The question is which of these 14 crystals of the CsCl type has a density of 10.8 g/cm³, within 0.2 g/cm³. The density is calculated with PET-OMat-S in UPET, one candidate at a time.

The mean atomic mass is already known for every candidate and is listed below.

| candidate | mean atomic mass (u) |
|---|---|
| AlRu | 64.03 |
| ZnRh | 84.14 |
| MnGa | 62.33 |
| NiPt | 126.89 |
| ScAg | 76.41 |
| YAs | 81.91 |
| NbMo | 94.43 |
| MnRh | 78.92 |
| YSb | 105.33 |
| YP | 59.94 |
| FeSi | 41.97 |
| TiRh | 75.39 |
| AlNi | 42.84 |
| InRh | 108.86 |

Among crystals of the CsCl type, a higher mean atomic mass has mostly gone with a higher density in earlier results, so the next candidate is chosen accordingly. For NbMo, the first candidate, the result is 9.3 g/cm³. That is too low, so the next pick has a higher mean atomic mass: InRh, with 108.86 u. It gives 10.7 g/cm³. That is within the tolerance, so this crystal is the one being looked for.